This search determined the biaxial strain in the (001) plane at which the Fermi velocity of AgO (P4_2/mmc) equalled 3.66 ×10⁵ m/s within 0.01 ×10⁵ m/s, using LDA in SIESTA. At no setting other than -0.75, 0, +0.75 and +1.5 % was a run possible.

A first calculation at 0 % yielded 3.60 ×10⁵ m/s.
The result was too low, and by itself it could not show the direction to take. A run at -0.75 % followed and gave 3.53 ×10⁵ m/s.
From the last two runs, a linear estimate placed the target at roughly +0.64 %. The nearest setting available was +0.75 %, which gave 3.66 ×10⁵ m/s.
At +0.75 % the value of 3.66 ×10⁵ m/s met the target, and the search ended after three runs.